**The lattice parameter c of Ba2TiPbO6 (P4/mmm) as a function of pressure, with a search for a target value**

For Ba2TiPbO6 (P4/mmm), I want the pressure that puts the lattice parameter c at 8.210 Å, within 0.008 Å. The runs use r2SCAN in the unnamed plane-wave code. I could only run the calculations at 0, 2.5, 5, 7.5 and 10 GPa.

The first run, at 0 GPa, gives 8.261 Å. The value so far is too high. Since pressure usually shortens the lattice parameters, I moved to 5 GPa, which gave 8.174 Å. From a straight line through the last two points, the target should lie at about 2.9 GPa. The closest setting I can use is 2.5 GPa, and it gives 8.215 Å. This falls within the tolerance, so I ended the search.